## Steering the band gap of Si (diamond) with the biaxial strain in the (111) plane

This search looks for the biaxial strain in the (111) plane that gives Si (diamond) a band gap of 0.598 eV, within 0.006 eV. Each run is a calculation with PBE in VASP. Runs were possible at a fixed set of values, namely 0, +0.5, +1 and +1.5 %.

At 0 %, the first calculation yields 0.610 eV. The first run sat at one end of the range of settings, and its result came out too high. That leaves settings on one side only. The next run, at +0.5 %, gives 0.582 eV. No setting hits the target. The results for 0 % and +0.5 %, two neighbouring settings, bracket 0.598 eV. Both miss by more than the tolerance. The nearest is 0 %, which gives 0.610 eV. Drawing a straight line between the two results puts the target at roughly +0.21 %.